## Finding a crystal with a given effective hole mass among crystals that contain zinc

We are looking for an effective hole mass of 0.171 mₑ, within 0.010 mₑ, among 9 crystals that contain zinc. The effective hole mass is calculated for one crystal at a time, with PBEsol in GPAW 26.7.0. For each candidate, the band gap is known from earlier calculations and is shown in the table.

```
candidate,band gap (eV)
Zn6CdHgS8 (P3m1),0.8
Li2ZnSnS4 (Pc),2.2
MgZn4CdO6 (R3),0.8
Zn4TeSe3 (Amm2),0.7
ZnCd3Se4 (Cm),0.6
MgZn3Te2Se2 (P3m1),0.7
Zn5HgTe5S (Cm),0.5
ZnSe (zinc blende),1.2
Zn5PbTe6 (P3m1),0.5
```

Among crystals that contain zinc, a larger band gap has mostly gone with a larger effective hole mass in earlier results, which tells us where to look. The first candidate is Zn4TeSe3. Its effective hole mass comes out as 0.207 mₑ. Since the result exceeds the target, the next candidate has a smaller band gap. This is ZnCd3Se4 (0.6 eV), which gives 0.174 mₑ. That matches the target of 0.171 mₑ, so the search ends with this crystal.